The aim is to find the thickness of a film with (11-20) faces at which MgTiIn2N4 (P-6m2) has a mean nearest-neighbour distance of 2.0321 Å, to within 0.0020 Å. Each trial setting is calculated with PET-OMat-S using UPET 0.3.1. Runs are available at 3.5, 5.3, 7 and 8.8 Å and at no other settings.

The first run, at 7 Å, gives 2.0264 Å.
The result is too low, but a single run says nothing about which way to go. A second run at 3.5 Å gives 1.9933 Å.
Because the last step moved the result away from the target, we go the other way, to 8.8 Å. The result is 2.0313 Å.
That is within the tolerance, and the search stops here, after three runs in total.